Target band gap for Zr2HfSe3S3 (P3m1): a search over strain along [11-20] under uniaxial stress

Using r2SCAN+D3(BJ) in VASP, I look for the strain along [11-20] under uniaxial stress at which Zr2HfSe3S3 (P3m1) reaches a band gap of 0.724 eV, within 0.030 eV. Runs are available at -4.5, -3, -1.5 and 0 % and at no other settings.

Starting at −4.5 %, I get 0.326 eV.

My first run used the setting at one end of the range, and its result came out too low. That leaves only settings on one side, so I ran −3 % next, which gives 0.540 eV.

From a straight line through the last two points, the target lies at roughly −1.7 %. I use −1.5 % and get 0.736 eV.

This meets the target within the tolerance, which ends the search after three runs.